**The formation energy of crystals that contain gallium: a search for a wanted value**

Which of these 9 crystals that contain gallium has a formation energy of -0.257 eV/atom, within 0.020 eV/atom? To find out, we calculate the formation energy candidate by candidate, with PBEsol in VASP.

Before starting, it helps to recall the volume per atom of the candidates, known from earlier calculations:

| candidate | volume per atom (Å³) |
|---|---|
| Ga3In5Sb5P3 (Pm) | 28.7 |
| AlGa3SbAs3 (R3m) | 24.2 |
| Al4Ga3InAs2P6 (Pm) | 21.5 |
| GaB2N3 (Imm2) | 7.4 |
| AlGaTlSb3 (P3m1) | 31.4 |
| GaSbTe2Se (C2) | 28.6 |
| Al3GaInP5 (R3m) | 21.3 |
| Ga2CdSiAs4 (I-42m) | 23.2 |
| Al3Ga2P5 (R3m) | 20.3 |

Among crystals that contain gallium, a larger volume per atom has mostly gone together with a higher formation energy in earlier results. This helps us decide which candidate to try next. For Al4Ga3InAs2P6, the first crystal we calculate, the formation energy is -0.426 eV/atom. The result is below the target. We therefore choose a candidate with a larger volume per atom, namely AlGa3SbAs3 at 24.2 Å³, and obtain -0.258 eV/atom. That matches the target of -0.257 eV/atom, so this is the crystal we wanted, and the search is complete after two runs.